Search over biaxial strain in the (0001) plane for a target strain normal to the plane of Mo4Se7S (P3m1)

Runs with r2SCAN+D3(BJ) in VASP were carried out on Mo4Se7S (P3m1) to find the biaxial strain in the (0001) plane that gives a strain normal to the plane of 0.432 %, within 0.090 %. Runs are possible at -2, -1, +1 and +2 % and at no other settings.

A first run was made at -2 %, giving 0.913 %.

It is known that a crystal that is stretched in a plane usually gets thinner across it. As the current value is too high, +1 % is chosen for the next run, and a value of -0.407 % is obtained.

According to a straight line through the last two points, the target lies at about -0.9 %. A run at the nearest setting, -1 %, yielded 0.456 %.

This agrees with the target of 0.432 % within the tolerance. The search is therefore completed, after three runs.